Runs with PBEsol in VASP 6.6.1 are used to locate the pressure at which the lattice parameter a of TaNb2VO10 (Pm) equals 3.831 Å, within 0.005 Å. Only the following settings are open for runs: 0, 4, 8 and 12 GPa.

Initial setting 0 GPa. Result: 3.924 Å. Value too high at this point. Because pressure usually shortens the lattice parameters, the correction points toward 8 GPa. Run at 8 GPa: 3.856 Å. The last two runs, joined by a straight line, put the target near 10.9 GPa. At 12 GPa, the nearest setting, the result is 3.832 Å. The target was 3.831 Å, and this result is within tolerance. Done.